The question is at which biaxial strain in the plane normal to [001] the shortest interatomic distance of PtS2 (CdI2 type) reaches 2.396 Å, within 0.002 Å. We answer it with PBE+D3(BJ) calculations in the unnamed code. Keep in mind that calculations are possible at -3, -2, -1.5, -0.5, 0, +0.5, +1, +1.5, +2, +2.5 and +3 % and at no other settings.

At -2 %, the first calculation gives 2.380 Å.

Known from physics: stretching a crystal usually moves its atoms apart. With the current value too low, the search moves to +1 % and obtains 2.403 Å.

The last two runs, joined by a straight line, point to roughly +0.09 %. At 0 %, the nearest setting available, the result is 2.395 Å.

Since this value is within the tolerance, we stop here, after three runs.